Wanted is the biaxial strain in the (001) plane at which the volume per atom of Cu3AsS4 (Pmn2_1) comes to 18.727 Å³, give or take 0.020 Å³. The answer comes from calculations with PBE in VASP. The available settings are limited to 0, +0.5, +1 and +1.5 %.

At +0.5 %, the first calculation gives 18.848 Å³.

So far the value is too high. It is known that stretching a crystal usually gives it more volume. This points to 0 % as the next setting. The result is 18.715 Å³.

This meets the target of 18.727 Å³. The search took two runs.

An exact value of 18.727 Å³ would lie at about +0.045 %, by interpolation between the runs.